The question is which of 14 films with (100) faces has an ionisation energy of 8.799 eV, within 0.100 eV. The ionisation energy is calculated for one candidate at a time with PBE0@PBE in GPAW 26.7.0. The geometries on which these values rest were obtained by relaxation with PBE. The band gap of each candidate is known from earlier calculations and is listed in the following table.

<table>
<tr><th>candidate</th><th>crystal structure</th><th>film</th><th>band gap (eV)</th></tr>
<tr><td>BaBrCl(100)</td><td>P4/nmm</td><td>4.9 Å</td><td>7.124</td></tr>
<tr><td>BaLaGaO4(100)</td><td>I4mm</td><td>9.9 Å</td><td>4.229</td></tr>
<tr><td>Li2CN2(100)</td><td>I4/mmm</td><td>3.7 Å</td><td>5.267</td></tr>
<tr><td>Al3Ga2As2P3(100)</td><td>Imm2</td><td>5.9 Å</td><td>1.702</td></tr>
<tr><td>ZrHfO4(100)</td><td>P2_1</td><td>15.3 Å</td><td>6.094</td></tr>
<tr><td>Ge4Se5S3(100)</td><td>C2</td><td>10.2 Å</td><td>2.856</td></tr>
<tr><td>AlPO4(100)</td><td>I-4</td><td>7.6 Å</td><td>6.253</td></tr>
<tr><td>Al2O3(100)</td><td>C2/m</td><td>17.4 Å</td><td>6.773</td></tr>
<tr><td>AlB2N3(100)</td><td>I-4m2</td><td>4.1 Å</td><td>2.150</td></tr>
<tr><td>Al2SeS(100)</td><td>Pmn2_1</td><td>11.2 Å</td><td>2.608</td></tr>
<tr><td>SiGe6(100)</td><td>C2/m</td><td>16.3 Å, H-capped</td><td>1.855</td></tr>
<tr><td>SnPbSe2(100)</td><td>P4/nmm</td><td>6.5 Å</td><td>1.500</td></tr>
<tr><td>SrZnPF(100)</td><td>P4/nmm</td><td>6.1 Å</td><td>2.211</td></tr>
<tr><td>BAsO4(100)</td><td>I-4</td><td>6.9 Å</td><td>6.270</td></tr>
</table>

In earlier results for films with (100) faces, the band gap and the ionisation energy mostly rise together, a larger band gap corresponding to a higher ionisation energy. This trend directs the search.

1. Al2SeS(100) is calculated first and gives 6.078 eV.
2. Too low a result calls for a larger band gap. The candidate ZrHfO4(100), at 6.094 eV, gives 8.810 eV.

With this result the search among the crystals is complete, after two runs.